The aim here is to find the pressure that gives CaHfAl2O6 (R32) a change in volume per atom of -5.8 %, within 0.2 %. All runs use MACE-MPA-0, in MACE. Runs are available only at 3, 6, 9 and 12 GPa.

Starting at 3 GPa, the value is -1.6 %. Too high a result at the end of the range leaves only one direction open. The first run gave such a result. The next run therefore uses 9 GPa. It yields -4.4 %.

By a linear estimate from the last two runs, the target lies at about 12.0 GPa. The next run is at 12 GPa, the closest setting. It gives -5.7 %. With this, the target is reached. Three runs were needed in total.